### Finding the strain along [001] under uniaxial stress at which Ba2TiSnO6 (P4/mmm) reaches a target minimum direct gap

Calculations with r2SCAN in VASP 6.6.1 are used to find the strain along [001] under uniaxial stress at which the minimum direct gap of Ba2TiSnO6 (P4/mmm) equals 3.29 eV to within 0.01 eV. Only the settings -2.4, -1.2, 0, +1.2 and +2.4 % were available for the runs.

First, +1.2 % is tried, giving 3.22 eV. This is too low, and a single run does not show which way to go, so a second run is made at 0 %. It gives 3.26 eV. A straight line through the last two runs reaches the target at about -0.9 %. The nearest available setting is -1.2 %, and it gives 3.29 eV. This is within the tolerance, so the search ends here.